### Finding a crystal with a given maximum atomic spin moment among crystals of two elements

The target is a maximum atomic spin moment of 2.7 μB, with a tolerance of 0.1 μB, and the candidates are 12 crystals of two elements. Their maximum atomic spin moment is calculated one by one with r2SCAN in Quantum ESPRESSO. Before these calculations, the structures were relaxed with a different method, PBEsol.

Earlier calculations provide the density of states near the Fermi level of each candidate, and the table below summarises them.

\begin{tabular}{lr}
\hline
candidate & DOS within 0.2 eV of the Fermi level (states/eV per atom) \\
\hline
MnS (rock salt) & 0.27 \\
Ni2Pt (P-3m1) & 1.29 \\
NiPt (R-3m) & 0.94 \\
AlFe (CsCl type) & 1.31 \\
MnP4 (I4/mmm) & 0.43 \\
CoNi3 (C2/m) & 1.10 \\
Co2W (I4/mmm) & 0.73 \\
Mn3P4 (Immm) & 0.55 \\
CoNi3 (P6\_3/mmc) & 1.24 \\
YCo5 (P6/mmm) & 1.12 \\
CoCu (R-3m) & 0.55 \\
Mn3Si (Fm-3m) & 0.57 \\
\hline
\end{tabular}

Among crystals of two elements, earlier results show that those with a higher density of states near the Fermi level mostly have a smaller maximum atomic spin moment. This trend guided the choice of candidates. The first calculation is made for Ni2Pt and gives 0.9 μB. As this is below the target, the next candidate is Co2W, whose density of states near the Fermi level of 0.73 states/eV per atom is lower. Its calculation yields 1.2 μB. Since the result lies below the target, the next candidate should have a lower density of states near the Fermi level. This is MnP4, with 0.43 states/eV per atom, and its calculation gives 2.7 μB. This crystal is therefore the one that was sought, found after three runs.